Setting pressure so that SiGe2Sn (Pmm2) has the wanted lattice parameter a

Search over pressure for SiGe2Sn (Pmm2): the lattice parameter a should come to 4.1367 Å within 0.0040 Å. Calculations: PBE, VASP 6.6.1. Runs are limited to 0, 1, 2, 3 and 4 GPa.

Initial setting 0 GPa gives 4.1507 Å. The last result is too high, and pressure usually shortens the lattice parameters. The next run therefore uses 2 GPa and gives 4.1162 Å.

On a straight line through the last two runs, the target falls at about 0.8 GPa. The run at 1 GPa, closest to that, gives 4.1379 Å. That is near enough to 4.1367 Å, so the search ends after three runs.